Which of 11 crystals that contain tellurium has a Young's modulus of 28.70 GPa, within 2.00 GPa? We compute the Young's modulus one candidate at a time with PET-OMat-S in UPET. Each candidate's volume per atom, from earlier calculations:

| candidate | volume per atom (Å³) |
|---|---|
| ZrPdTe4 (P-3m1) | 28.5 |
| InCuTe2 (R-3m) | 25.2 |
| Mg3CdTe4 (Cm) | 35.0 |
| LiNbTeO6 (R3) | 11.9 |
| TaCuAg2Te2S2 (Cmm2) | 28.2 |
| MgMnTe2 (P3m1) | 33.4 |
| Cd3Hg3TeS5 (P3m1) | 28.1 |
| LiYTe2 (R-3m) | 28.8 |
| Al4CdAs4Te (R3m) | 25.6 |
| Sn4Te3S5 (R3m) | 28.3 |
| Li4SiGeTe6 (Cm) | 30.8 |

Following earlier results for crystals that contain tellurium, in which a larger volume per atom mostly came with a lower Young's modulus, the choice is made accordingly. First up is TaCuAg2Te2S2: 37.05 GPa. Too high. Next is ZrPdTe4, with the larger volume per atom of 28.5 Å³, giving 36.42 GPa. Above the target, hence LiYTe2 next, whose volume per atom of 28.8 Å³ is larger. Result: 47.75 GPa. LiYTe2 took the value further from the target despite its volume per atom, so the rule of thumb has limits here. We continue. Since the value is too high, we pick Li4SiGeTe6 with its larger volume per atom (30.8 Å³) and obtain 27.50 GPa. That matches 28.70 GPa within tolerance, and this crystal is the one looked for, found after four runs.